Which of 10 crystals that contain cobalt has a formation energy of -0.31 eV/atom, within 0.02 eV/atom? To answer this, we calculate the formation energy with PBEsol in VASP, one candidate at a time. We begin with what is already known. Earlier calculations provide the mean nearest-neighbour distance for every candidate, and these values are collected here.

| candidate | structure | mean nearest-neighbour distance (Å) |
|---|---|---|
| Mn4Co2SiGe | P-4m2 | 2.412 |
| FeCo2Ni4Pt | P-4m2 | 2.468 |
| CoNi5 | C2/m | 2.440 |
| Nb4Co4SnPb3 | P-43m | 2.569 |
| MnCoP2 | Pmn2_1 | 2.213 |
| Fe2Co | I4/mmm | 2.429 |
| GaCo4Ni3 | P4/mmm | 2.442 |
| Co2NiPt4Ir | P4/mmm | 2.609 |
| Co5NiIr2 | C2/m | 2.519 |
| Fe5Co2Ni2Pt | P4/mmm | 2.443 |

Earlier results for crystals that contain cobalt show that those with a larger mean nearest-neighbour distance mostly have a higher formation energy, and this guides the choice of candidates. The first candidate is Co2NiPt4Ir, with a formation energy of 0.12 eV/atom. This is too high, so a crystal with a smaller mean nearest-neighbour distance comes next: CoNi5, with 2.440 Å. It gives 0.00 eV/atom. This is above the target. A smaller mean nearest-neighbour distance should help. Mn4Co2SiGe has a mean nearest-neighbour distance of 2.412 Å, and its result is -0.31 eV/atom. That is close enough to -0.31 eV/atom, and the search ends with this crystal.